Selection from crystals that contain tantalum by maximum zone-centre phonon frequency without LO shift

Which of 14 crystals that contain tantalum has a maximum zone-centre phonon frequency without LO shift of 546 cm⁻¹, within 30 cm⁻¹? Candidates were calculated one at a time with PBEsol in VASP.

The mean atomic mass of each candidate was already known and is listed below.

```
candidate         mean atomic mass (u)
TaO (Pm-3m)                         98
TaVSi (P3m1)                        87
TiTa3C4 (P4/mmm)                    80
TaRuW2 (F-43m)                     162
TaSiAs (P4/nmm)                     95
TaVN (P4/nmm)                       82
LiTa2AgSe6 (R3)                     95
TaAu2 (I4/mmm)                     192
TaPd (CsCl type)                   144
Hf2TaC3 (P-3m1)                     96
Ta2NbSi6 (C222)                     69
Ba2TaSbO6 (R-3)                     67
TaPt (CsCl type)                   188
TaB2 (P6_3/mmc)                     68
```

The candidates were ordered using earlier results for crystals that contain tantalum: in those, a higher mean atomic mass mostly meant a lower maximum zone-centre phonon frequency without LO shift.

Ba2TaSbO6 came first and gave a maximum zone-centre phonon frequency without LO shift of 754 cm⁻¹. Since the value exceeded the target, TaO, with its higher mean atomic mass of 98 u, was taken next, giving 529 cm⁻¹. This one fell within the tolerance and was taken as the result of the search for 546 cm⁻¹.